The question for AlGa6As4P3 (R3m) is at which biaxial strain in the (0001) plane its volume per atom reaches 22.4 Å³, within 0.1 Å³. We answer it with SevenNet-l3i5 calculations in SevenNet 0.13.0. It is worth keeping in mind that the runs are limited to a fixed set of settings, namely -1, 0, +1 and +2 %.

Our first run is at +2 %. It gives 23.1 Å³. As stretching a crystal usually gives it more volume, and the present value is too high, the search moves towards +1 %. With this setting we obtain 22.8 Å³.

The linear estimate from the last two runs is about −0.3 %. The nearest available setting is 0 %, and there the value is 22.4 Å³. At 0 % the result is 22.4 Å³, which meets the target of 22.4 Å³ after three runs.